The task here is to find, among 12 films that contain lead, a crystal whose minimum direct gap is 1.90 eV within 0.10 eV. Each candidate is calculated in turn with PBE in Quantum ESPRESSO 7.5.

For each candidate, the mean nearest-neighbour distance is already known from earlier calculations, and we list it below.

```
candidate,crystal structure,film,mean nearest-neighbour distance (Å)
PbTe(001),rock salt,16.4 Å,3.160
CdPbTeSe(11-20),R3m,6.5 Å,2.780
HfAl2PbO6(11-20),P-3m1,3.5 Å,1.906
PbS(110),rock salt,4.2 Å,2.730
Si5PbC6(10-10),P31m,4.8 Å,1.838
SrPbF4(11-20),R-3m,6.3 Å,2.471
PbSO3(010),P2_1/m,10.8 Å,1.739
Pb3Te2S(10-10),P-3m1,15.6 Å,3.001
SnPb2S3(110),I4/mmm,6.0 Å,2.652
PbSe(110),rock salt,11.0 Å,2.985
Pb3TeSe2(010),C2/m,20.2 Å,3.027
Pb2TeSe(11-20),R-3m,4.5 Å,2.911
```

To guide the choice, we rely on earlier results for films that contain lead: in these, a larger mean nearest-neighbour distance is mostly found together with a smaller minimum direct gap.

Our first calculation is for PbTe(001), and the result is 0.89 eV. Since the value is too low, we choose CdPbTeSe(11-20), which has a smaller mean nearest-neighbour distance of 2.780 Å. The calculation yields 1.79 eV. Drawing a straight line through the last two results, we expect the target near a mean nearest-neighbour distance of 2.734 Å. The closest remaining candidate is PbS(110) (2.730 Å), which yields 1.94 eV. This is close enough to the target of 1.90 eV, so this is the crystal we set out to find.